This section describes a search for the pressure that brings the volume per atom of Si2N2O (Cmc2_1) to 12.01 Å³, within a tolerance of 0.09 Å³. All runs used PET-OMAD-S in UPET 0.3.1. Runs could be performed only at 0, 4, 8 and 16 GPa.

The search begins at 8 GPa, with a result of 11.08 Å³.
At this point the value is too low. It is known that pressure lowers the volume per atom. Following this, we chose 0 GPa, which gives 11.99 Å³.
The result falls within the tolerance, which completes the search after two runs.